Question: which of 11 crystals that contain oxygen has a transverse speed of sound of 4.6 km/s, within 0.1 km/s? The transverse speed of sound is calculated for one candidate at a time, with MACE-MPA-0 in MACE 0.3.16.

For each candidate the table gives the mean atomic mass, which is known beforehand.

```json
[
  {"candidate": "MgNiO2 (P-3m1)", "mean atomic mass (u)": 28.7},
  {"candidate": "V2MnCdO7 (C2)", "mean atomic mass (u)": 34.7},
  {"candidate": "KLaHfO4 (P4/nmm)", "mean atomic mass (u)": 60.1},
  {"candidate": "Tl3Cu5O4 (C2)", "mean atomic mass (u)": 82.9},
  {"candidate": "SrRuO3 (cubic perovskite)", "mean atomic mass (u)": 47.3},
  {"candidate": "Zn4SiGe3O12 (R3)", "mean atomic mass (u)": 35.0},
  {"candidate": "TiAlGa2O6 (R3)", "mean atomic mass (u)": 31.0},
  {"candidate": "YCu3Au2O6 (C2/m)", "mean atomic mass (u)": 64.1},
  {"candidate": "Sr3SiO (Pm-3m)", "mean atomic mass (u)": 61.4},
  {"candidate": "HfHgCO (P3m1)", "mean atomic mass (u)": 101.8},
  {"candidate": "Ba2TaInO6 (P4/mmm)", "mean atomic mass (u)": 66.6}
]
```

Earlier results for crystals that contain oxygen show that those with a higher mean atomic mass mostly have a lower transverse speed of sound. This guides the choice. First candidate: Sr3SiO, with a transverse speed of sound of 3.0 km/s. The result lies below the target. The next candidate therefore has a lower mean atomic mass: TiAlGa2O6, at 31.0 u, which gives 3.9 km/s. The result is below target. Next comes MgNiO2, whose mean atomic mass is lower at 28.7 u, and it gives 4.6 km/s. Close enough to 4.6 km/s, so this crystal is the answer. Stopped after three runs.